The question is at which biaxial strain in the (001) plane the volume per atom of Ta4NbN5 (Amm2) reaches 10.913 Å³, to within 0.008 Å³. Calculations with the chgnet package at the CHGNet 0.3.0 level are used to answer it. Calculations are, however, available only at -3, -2, -1 and 0 %, so the answer must be drawn from these settings alone.

A first calculation at 0 % produces 10.948 Å³.
It is known that stretching a crystal usually gives it more volume. As the result obtained so far is too high, the search moves accordingly to -1 %, where the value is 10.916 Å³.
The target of 10.913 Å³ is thereby met to within the tolerance, and the search stops here.